Among 13 crystals of space group Cmcm we look for a crystal whose band gap is 3.20 eV to within 0.20 eV. Each candidate is calculated separately with HSE06@PBE, using GPAW. Structural relaxation preceded the calculations and was done with PBE.

The following table gives the known mean atomic mass of every candidate.

```
candidate  mean atomic mass (u)
LiZnF3                    25.86
CsNaCl2                   56.70
CsYCdSe3                  95.19
SrHgTeO                  107.95
KTaO3                     53.61
Y3NbO7                    42.87
TaNbO5                    50.55
NaClO4                    20.41
MgSO4                     20.06
TaSbO5                    54.67
ZnGe2O5                   36.33
Al2SiO5                   20.26
NaNbO3                    32.78
```

For crystals of space group Cmcm, earlier results suggest that a higher mean atomic mass usually comes with a smaller band gap, so the choice follows that trend.

The first candidate is TaSbO5. Its band gap comes out as 2.64 eV. The last value is too low. Choosing a lower mean atomic mass leads to TaNbO5, with a mean atomic mass of 50.55 u, which gives 3.15 eV. After two runs, TaNbO5 is found to meet the target with 3.15 eV.